**Screening of crystals that contain bromine for a prescribed Debye temperature**

Among 10 crystals that contain bromine, a crystal with a Debye temperature of 242 K (tolerance 4 K) is sought. Each candidate is calculated separately with r2SCAN in VASP 6.6.1. The following table gives the mean atomic mass of every candidate, which is available in advance.

| candidate | structure | mean atomic mass (u) |
|---|---|---|
| CsSn2AsBr2 | P-6m2 | 100.84 |
| Sr2CaAsBr3 | P4/mmm | 75.71 |
| Cs2BrCl | Heusler | 95.29 |
| CsGeBr3 | cubic perovskite | 89.05 |
| CsPbBr3 | cubic perovskite | 115.96 |
| Cs2InAgBr6 | Fm-3m | 96.79 |
| KSnPBr2 | P-6m2 | 69.72 |
| CsGeI2Br | P4/mmm | 107.85 |
| Mg4AsBrCl4 | Amm2 | 39.38 |
| CuBr | zinc blende | 71.72 |

Among crystals that contain bromine, a higher mean atomic mass has mostly gone with a lower Debye temperature in earlier results. The next candidate is chosen on this basis. For CuBr, the first crystal calculated, the Debye temperature comes out as 177 K. To raise the result, Mg4AsBrCl4 is chosen, whose mean atomic mass is lower (39.38 u). Its value is 241 K. The value lies within the tolerance around the target of 242 K, so this crystal is the one sought.